To find the biaxial strain in the (111) plane at which the volume per atom of V3Si (Pm-3n) comes to 12.955 Å³ (within 0.020 Å³), I did a series of PBE calculations with GPAW. The setup allows runs at -3, -2, -1 and 0 %, but not at any other setting.

The run at 0 % came first, with 13.074 Å³.

With the current value too high, and given that stretching a crystal usually gives it more volume, the sensible next step was −1 %. It produced 12.966 Å³. Since that falls inside the tolerance, no further runs were needed. In total it took two runs.